## Density of AlAs (zinc blende) as a function of pressure

For AlAs (zinc blende), we look for the pressure that brings the density to 3.78 g/cm³, to within 0.01 g/cm³, using PBEsol calculations in GPAW. For this, the options are 0, 2, 4 and 6 GPa, with nothing outside that list.

We start at 0 GPa, which gives 3.68 g/cm³. So far the result is too low, and pressure raises the density. That points to 4 GPa, and the run there gives 3.87 g/cm³. A straight line through the last two runs reaches the target at about 2.1 GPa. The nearest available setting is 2 GPa, which gives 3.78 g/cm³. Close enough to 3.78 g/cm³, so no further runs are needed.

Here are all the runs from above, in the order they were carried out.

| pressure (GPa) | density (g/cm³) |
|---|---|
| 0 | 3.68 |
| 4 | 3.87 |
| 2 | 3.78 |